The pressure at which the lattice parameter b of LaHO (Fddd) reaches 9.304 Å, within 0.030 Å, is sought here by calculations with PET-MAD-S 1.6 in UPET 0.3.1. The settings considered here are restricted to 0, 3, 6, 9 and 12 GPa.

An initial run is made at 0 GPa and results in 9.469 Å.

It is known that pressure usually shortens the lattice parameters. With the current value too high, the calculation was therefore repeated at 3 GPa, which yielded 9.317 Å. With this value, the target of 9.304 Å is met within the tolerance, so the search was ended after two runs.